Tuning the mean nearest-neighbour distance of Si3N4 (P6_3/m) by biaxial strain in the (10-10) plane

Which biaxial strain in the (10-10) plane gives Si3N4 (P6_3/m) a mean nearest-neighbour distance of 1.7288 Å, within 0.0010 Å? Runs with PET-OMAD-S in UPET settle it. Calculations can be done at -2.25, -1.5, -0.75 and 0 % and at no other setting.

A run at -1.5 % yields 1.7261 Å. The current value is too low. It is known that stretching a crystal usually moves its atoms apart. This points to 0 %, and the run there gives 1.7373 Å. Since the target falls between -1.5 % and 0 %, a run at -0.75 % follows. It gives 1.7322 Å. The search ends without a match. The target of 1.7288 Å falls between the results for -1.5 % and -0.75 %, which are adjacent settings, and both miss the tolerance. -1.5 % comes closest at 1.7261 Å. Linear interpolation puts the target near -1.17 %.